The question here is at which biaxial strain in the (0001) plane the density of states near the Fermi level of Co2NiMo2Si4 (P3m1) comes to 0.421 states/eV per atom, to within 0.010 states/eV per atom. Calculations with PBEsol in Quantum ESPRESSO 7.5 are used to find it. The settings open to us are limited to -3, -1.5, 0 and +1.5 %, so only these can be considered.

At 0 %, the first calculation yields 0.491 states/eV per atom. That lies above the target. To see which direction helps, we add a run at −1.5 %, and obtain 0.424 states/eV per atom. The result is within the tolerance of the target value, so no further runs are needed. In total the search took two runs.